## Finding the pressure at which ZnTe (zinc blende) reaches a target change in volume per atom

Calculations with PET-MAD-S 1.6 in UPET are used to find the pressure at which the change in volume per atom of ZnTe (zinc blende) equals -6.80 % to within 0.20 %. Only the settings 1, 2, 3 and 4 GPa were available for the runs.

First, 1 GPa is tried, giving -1.99 %. A value that is too high at an end of the range leaves just one direction to go. So the search moves to 2 GPa. This run gives -3.78 %. Drawing a straight line through the last two results puts the target at about 3.7 GPa, so the next run is at 4 GPa, the nearest setting available. It gives -6.93 %. This is within the tolerance, so the search ends here.